This entry identifies which of 11 crystals of space group Im-3m has a mean nearest-neighbour distance of 2.41 Å, within 0.02 Å. It calculates the mean nearest-neighbour distance for one candidate at a time with PBEsol in VASP. The candidates and their known mean atomic masses are as follows.

```
candidate    mean atomic mass (u)
GeAs3                        74.3
Al4CoOs3                     92.2
Ca3Cd8                       92.7
Ga7Pt3                      107.3
Y4Cu3Ir                      92.3
Ba4ZrTi3O12                  48.8
In7Pt3                      138.9
Al4Ni3Rh                     48.4
Cs3RbBr4                    100.5
MnAl4                        32.6
Ta3NbRh12                   116.9
```

In earlier results for crystals of space group Im-3m, the mean nearest-neighbour distance is mostly larger when the mean atomic mass is higher. The candidates are chosen with this in mind.

Ga7Pt3 comes first and gives 2.57 Å. The value is too high, so Ca3Cd8, with a lower mean atomic mass of 92.7 u, comes next and gives 3.00 Å. Contrary to the rule of thumb, the value for Ca3Cd8 lies further from the target, so other factors besides the mean atomic mass play a part. Since the value lies above the target, the search picks Al4Ni3Rh, whose mean atomic mass of 48.4 u is lower. It gives 2.51 Å. A linear estimate from the last two results places the target near a mean atomic mass of 39.4 u. The closest candidate left is MnAl4, at 32.6 u, which yields 2.41 Å. The result for MnAl4, 2.41 Å, matches the target of 2.41 Å, and the search stops after four runs.